**Finding the strain along [100] under uniaxial stress at which Si3GeO8 (P-4) reaches a target volume per atom**

This section seeks the strain along [100] under uniaxial stress that brings the volume per atom of Si3GeO8 (P-4) to 15.309 Å³, within 0.030 Å³. The calculations are done with PBEsol in VASP. Within this work, runs are possible at 0, +1, +2 and +3 % and at no other settings.

A first run is made at +1 % and gives 15.467 Å³.

It is known that stretching a crystal usually gives it more volume. With the present value too high, the next run therefore uses 0 %, which yields 15.300 Å³. Since this result is close enough to the target of 15.309 Å³, the search ends.